## Matching a required minimum direct gap within crystals that contain nitrogen

Objective: identify which of 11 crystals that contain nitrogen has a minimum direct gap of 5.576 eV, within 0.200 eV. The minimum direct gap is calculated with LDA in the unnamed plane-wave code, one candidate at a time.

Volume per atom for each candidate, from earlier calculations:

\begin{tabular}{lrr}
\hline
candidate & structure & volume per atom (Å³) \\
\hline
AlBN2 & P3m1 & 8.0 \\
Ge3N4 & P31c & 12.2 \\
Si2N2O & Cmc2\_1 & 11.7 \\
MgBe2N2 & P-3m1 & 7.3 \\
ScAlN2 & P3m1 & 11.9 \\
AlN & zinc blende & 10.2 \\
GaInN2 & P-3m1 & 12.7 \\
HfSi2GeSn2N8 & Pm & 13.3 \\
Sc3AlN4 & Pm-3m & 10.3 \\
MgCN2 & R-3m & 10.4 \\
YAl2N3 & P-3m1 & 10.0 \\
\hline
\end{tabular}

Among crystals that contain nitrogen, volume per atom and minimum direct gap mostly move in opposite directions in earlier results: a larger volume per atom goes with a smaller minimum direct gap. The search uses this.

The first candidate is ScAlN2, with a minimum direct gap of 3.258 eV. Since the value falls short of the target, YAl2N3 is chosen next for its smaller volume per atom of 10.0 Å³. Result: 1.240 eV. The result for YAl2N3 moved away from the target, contrary to the rule of thumb. The volume per atom is therefore not the only factor. The search continues. Since the value falls short of the target, MgBe2N2 is chosen next for its smaller volume per atom of 7.3 Å³. Result: 5.484 eV. This crystal satisfies the requirement, so no further candidates are checked. Total: three runs.